PET-OMat-S calculations with UPET 0.3.1 locate the pressure giving CdBi2S4 (I-42d) a density of 7.61 g/cm³ (tolerance 0.07 g/cm³). Calculations are available only at 0, 2, 4, 6 and 8 GPa.

At 0 GPa, the result is 5.78 g/cm³. With the value too low, the next step follows from physics: pressure raises the density. Hence 4 GPa, giving 6.40 g/cm³. The direction is right, the step too small. At 8 GPa, further on, the result is 7.65 g/cm³. This is within tolerance, and the search ends.